Which strain along [100] under uniaxial stress gives ZrHf2TiSi4 (Pm) a volume per atom of 16.73 Å³? A result within 0.02 Å³ counts as a hit. Runs are made with SevenNet-0 in SevenNet. Only a fixed set of settings is available. These are -4.5, -3, -1.5 and 0 %.

A first run at 0 % gives 16.84 Å³.

The last result was too high. The next step follows from the fact that stretching a crystal usually gives it more volume. We therefore try -1.5 %. The run gives 16.74 Å³.

The result agrees with 16.73 Å³ within the tolerance. The search ends after two runs.